Finding the biaxial strain in the (001) plane at which Pt2SiGe (Pmma) reaches a target volume per atom

This section determines which biaxial strain in the (001) plane brings the volume per atom of Pt2SiGe (Pmma) to 15.74 Å³ within 0.04 Å³, using r2SCAN in VASP 6.6.1. Calculations are available only at -2, -1, 0, +1 and +2 %.

A first calculation at 0 % yields 15.30 Å³. So far the value is too low. It is known that stretching a crystal usually gives it more volume. The next run accordingly used +2 % and obtained 15.74 Å³. This satisfies the tolerance around the target 15.74 Å³, and the search concludes after two runs.